**Search over pressure for a target lattice parameter a of CaF2 (fluorite)**

Target: a lattice parameter a of 5.176 Å for CaF2 (fluorite), within 0.010 Å. Parameter: pressure. Method: PBEsol in Quantum ESPRESSO 7.5. Only the settings 0, 4, 8 and 16 GPa can be run.

Run 1 at 8 GPa gives 5.281 Å. The current result is too high. Since pressure usually shortens the lattice parameters, the next run uses 16 GPa, on the side this indicates. It gives 5.179 Å. The result is within the tolerance, so no further runs are needed. Total: two runs.